Tuning the shear modulus of Al2O3 (R-3c) by share of Al replaced by In

At which share of Al replaced by In does the shear modulus of Al2O3 (R-3c) reach 77 GPa, within 4 GPa? Calculations with PBEsol in the unnamed plane-wave code answer the question. Calculations are available only at 0, 25, 50, 75 and 100 %.

Starting at 0 %, the result is 153 GPa. The search began at the end of the range of settings, where the result came out too high. This leaves settings on one side only. With 50 % the calculation gives 101 GPa. The last two runs, joined by a straight line, point to about 73 %. The nearest setting on offer is 75 %. It gives 77 GPa. The target is reached within the tolerance, and the search finishes here.

The following table gives every run mentioned above, listed in the order they were made.

```
share replaced (%),shear modulus (GPa)
0,153
50,101
75,77
```